Calculations with PET-OMat-S+D3(BJ), run in UPET 0.3.1, are used to find the share of Te replaced by Sb at which MgCd4Te4Se (Cm) has a lattice parameter a of 15.0839 Å to within 0.0070 Å. Calculations are restricted to 0, 8.33, 12.5 and 25 %, with no values in between.

Starting at 12.5 % gives 15.1012 Å.

As the value is too high and the direction is not yet known, the next run is at 8.33 %. It yields 15.0645 Å. The search ends without a match. The target of 15.0839 Å falls between the results for neighbouring settings 8.33 % and 12.5 %, yet both miss the tolerance. 12.5 % comes closest, with 15.1012 Å, and linear interpolation puts the target near 10.5 %.